Tuning the lattice parameter b of SbSI (P2_1/m) by share of S replaced by Se

At what share of S replaced by Se does SbSI (P2_1/m) have a lattice parameter b of 4.0444 Å, within 0.0030 Å? Calculations with PBEsol in VASP answer this. The data cover the settings 0, 25, 50, 75 and 100 % and no others.

The first run, at 100 %, gives 4.1066 Å. Too high a value at the very first setting, which lies at one end of the range, leaves settings on one side only. Of these, 75 % is tried next and gives 4.0908 Å. A straight line through the last two runs reaches the target at about 2 %. The nearest available setting is 0 %, which gives 4.0445 Å. That result meets the target of 4.0444 Å within the tolerance, so no further runs are needed.